# Which of the crystals that contain indium has the wanted band gap: work so far

We are looking for a crystal among 10 crystals that contain indium whose band gap is 0.647 eV, to within 0.060 eV. Each candidate is calculated with r2SCAN in VASP, one after the other. Before these calculations, the structures had already been relaxed with PBE.

Below is the mean atomic mass of each candidate, which is available before any of the new calculations.

```
candidate    structure  mean atomic mass (u)
InAg9AuBi         P3m1                 124.3
InAlN2              Cm                  42.5
In2CdSe4          Aem2                  94.0
Ga2In2As3N         R3m                  76.0
NbInPb2O6       P4/mmm                  71.8
Ga3In3As2P4         Cm                  68.9
Mn6AlIn           Pm-3                  58.9
Cs2ScInF6        Fm-3m                  54.0
AlGaIn2As4          Pm                  78.3
In2TeN            R-3m                  92.8
```

A useful guide comes from earlier results for crystals that contain indium: where the mean atomic mass is higher, the band gap is mostly smaller.

A first run for Ga2In2As3N yields 0.000 eV. Too low. We therefore moved to a lower mean atomic mass and took Ga3In3As2P4, with 68.9 u. It yields 0.670 eV. With this value inside the tolerance, the search is complete and this crystal is the answer.